To see where the density of CoNi5O6 (P-3m1) comes to 6.93 g/cm³ within 0.01 g/cm³, I varied the biaxial strain in the (0001) plane and calculated each case with PBEsol in GPAW 26.7.0. Runs are possible only at -1.2, 0, +1.2 and +2.4 %.

I began with 0 %, which gave 7.05 g/cm³. The value so far was too high. Since stretching a crystal usually lowers its density, I knew which side to go to, and the next run at +2.4 % gave 6.94 g/cm³. That falls within the tolerance, so I did not need further runs. It took two runs in all.